We search 10 crystals of space group P2/m for one with a formation energy of -0.421 eV/atom within 0.040 eV/atom, calculating the formation energy with r2SCAN in the unnamed code for one candidate at a time.

We collect the mean nearest-neighbour distance of the candidates, taken from earlier calculations, in the following table.

\begin{tabular}{lr}
\hline
candidate & mean nearest-neighbour distance (Å) \\
\hline
In2Ag9Sn & 2.934 \\
Sc4Ga3InN8 & 2.118 \\
Al5Cu & 2.709 \\
W3Mo & 2.736 \\
FeRuSe4 & 2.396 \\
In2Ag9Bi & 2.936 \\
TaNb2N3 & 2.173 \\
Ta5Nb & 2.850 \\
Hf4Si3Ge & 2.695 \\
In4Cu7Au & 2.643 \\
\hline
\end{tabular}

The choice follows a trend from earlier results for crystals of space group P2/m: those with a larger mean nearest-neighbour distance mostly show a higher formation energy.

For In4Cu7Au, the first candidate, we obtain a formation energy of 0.018 eV/atom. To bring the value down, we select TaNb2N3, whose mean nearest-neighbour distance of 2.173 Å is smaller, and obtain -1.075 eV/atom. The straight line through the last two results meets the target at a mean nearest-neighbour distance of about 2.454 Å, so FeRuSe4, with 2.396 Å, comes next. It gives -0.395 eV/atom. This crystal therefore matches the target of -0.421 eV/atom, and the search stops after three runs.